I want the mean nearest-neighbour distance of ZrGeO4 (Cmmm) to come to 1.9376 Å, within 0.0009 Å, and I search for the pressure that achieves this with PBEsol calculations in Quantum ESPRESSO 7.5. Runs are available at 0, 1.5, 3, 4.5 and 6 GPa and at no other setting.

Starting at 0 GPa, I obtain 1.9429 Å.

The current result is too high. I use the fact that pressure usually brings the atoms closer together to choose the side, and run 1.5 GPa. The result is 1.9380 Å.

Close enough: the search finishes here, after two runs in total.